Here the aim is to adjust the biaxial strain in the (0001) plane until the density of ZnCoTeO (R3m) comes within 0.01 g/cm³ of 6.89 g/cm³. Each run is a calculation with SevenNet-l3i5 in SevenNet 0.13.0. It should be kept in mind that runs are possible at -0.5, 0, +0.5 and +1 % and at no other settings.

The first run, at 0 %, gives 6.86 g/cm³. The current value is too low. From physics we expect the following: stretching a crystal usually lowers its density. Following this, we continue with -0.5 % and obtain 6.90 g/cm³. The result meets the target of 6.89 g/cm³ within the tolerance, and no further runs are needed.